# Dependence of the density of WSeS (P-6m2) on the biaxial strain in the (0001) plane

This section determines the biaxial strain in the (0001) plane that brings the density of WSeS (P-6m2) to 9.09 g/cm³, to within 0.04 g/cm³, using GFN1-xTB as implemented in tblite 0.8.0. Calculations are available only at the settings -2.4, -1.2, 0, +1.2 and +2.4 %.

The initial run is made at +2.4 % and gives 8.76 g/cm³. The value so far is too low. Since stretching a crystal usually lowers its density, the next run used 0 %, which gave 9.11 g/cm³. This meets the target of 9.09 g/cm³ within the tolerance, and the search concludes after two runs. An interpolation between the calculated points places the exact value of 9.09 g/cm³ at roughly +0.14 %.